Looking through films with (010) faces for a crystal of the right work function

The task is to pick, from 12 films with (010) faces, a crystal whose work function is 4.218 eV, within 0.050 eV. The work function is computed with PBEsol in VASP 6.6.1, one candidate after another. For each candidate we already have the mean nearest-neighbour distance from earlier calculations:

\begin{tabular}{lrrr}
\hline
candidate & crystal structure & film & mean nearest-neighbour distance (Å) \\
\hline
FeCo(010) & Cmme & 4.0 Å & 2.3540 \\
LiB2C4(010) & Amm2 & 11.8 Å & 1.5693 \\
TaNbSb2(010) & Imm2 & 5.6 Å & 2.7923 \\
Ni2SiGe(010) & Pmn2\_1 & 15.7 Å & 2.2994 \\
Al3Ag(010) & R-3m & 5.8 Å & 2.7111 \\
Al2InSb3(010) & Imm2 & 6.7 Å & 2.6966 \\
PdPtSi2(010) & Pmc2\_1 & 6.0 Å & 2.3746 \\
Sb2Te3(010) & Immm & 6.3 Å & 2.8464 \\
Y2AlSi2Sn(010) & C2/m & 6.2 Å & 2.7389 \\
NiGe(010) & Pnma & 5.1 Å & 2.3054 \\
HfSi(010) & Pnma & 7.5 Å & 2.5227 \\
TaWSi2Ge2(010) & Amm2 & 7.0 Å & 2.5762 \\
\hline
\end{tabular}

To choose the next candidate, it helps that for films with (010) faces a larger mean nearest-neighbour distance has mostly gone with a smaller work function in earlier results. First up is NiGe(010), and its work function is 4.562 eV. The value is above the target. A crystal with a larger mean nearest-neighbour distance is needed, so I took TaWSi2Ge2(010) (mean nearest-neighbour distance of 2.5762 Å), and it gives 4.403 eV. Since the result is too high, I moved to a crystal with a larger mean nearest-neighbour distance, namely Al3Ag(010) (2.7111 Å), which gives 4.219 eV. That is within tolerance, so this crystal is the answer to the search.